Target: an in-plane stress of 0.60 GPa for In4As3P (Pmm2), with a tolerance of 0.10 GPa. We vary the biaxial strain in the (001) plane and calculate each case with GFN1-xTB in tblite 0.8.0. The settings we can actually compute are -2.4, -1.2, +1.2 and +2.4 %, and no others.

Starting from +2.4 %, we obtain 1.15 GPa.

The current value is too high, and more stretching needs more tensile stress. So the next run uses +1.2 %. The result is 0.58 GPa. That is within the tolerance, so the search stops here.